The aim is to find the pressure at which the volume per atom of NaAg2SbS4 (I-42m) reaches 24.59 Å³, within 0.30 Å³. This is determined by a series of PBE calculations in VASP 6.6.1. Calculations are available only at the following settings: 0, 2, 4 and 6 GPa.

At 0 GPa, the initial calculation yields 26.00 Å³.

The result up to this point is too high. Given that pressure lowers the volume per atom, the setting 2 GPa is examined next. It gives 24.76 Å³.

The result lies within the tolerance, so the search is concluded.